Using LDA in SIESTA 5.4.2, I look for the biaxial strain in the (001) plane at which the mean nearest-neighbour distance of Al5CuWMo (P4/mmm) equals 2.6695 Å, within 0.0040 Å. Runs are available at -1.6, -0.8, 0, +0.8 and +1.6 % and at no other setting.

The first calculation is at 0 %. It gives 2.6271 Å. The value so far is too low. Since stretching a crystal usually moves its atoms apart, I know which side to search on, and I try +1.6 % next. It gives 2.6689 Å. That is close enough to 2.6695 Å, and the search ends.